**Finding the strain along [001] under uniaxial stress that gives Al2AsP (P-4m2) a chosen minimum direct gap**

The strain along [001] under uniaxial stress is varied until the minimum direct gap of Al2AsP (P-4m2), calculated with PBE0@PBE in GPAW 26.7.0, lies within 0.03 eV of 2.54 eV. The crystal structures come from an earlier relaxation with LDA. Calculations are available only at -3, -1.5, 0, +1.5 and +3 %.

The search starts at 0 %, which gives 2.75 eV. The value is too high. With one run the direction is unknown, so a second is made at −1.5 %, giving 2.62 eV. The last two runs, joined by a straight line, point to about −2.4 %. At −3 %, the nearest available setting, the value is 2.48 eV. No setting meets the target of 2.54 eV. It lies between the results for −3 % and −1.5 %, and the closer of these is −3 % with 2.48 eV. Linear interpolation places the target near −2.4 %.